Which pressure gives Ga2O3 (Ia-3) a volume per atom of 10.429 Å³, within 0.060 Å³? This is determined with GFN1-xTB in tblite. No settings other than 0, 5, 10 and 20 GPa are available for runs.

Starting at 0 GPa gives 10.807 Å³. So far the result is too high, and because pressure lowers the volume per atom, the search moves to 5 GPa: 10.419 Å³. This meets the target within the tolerance. The search ends after two runs.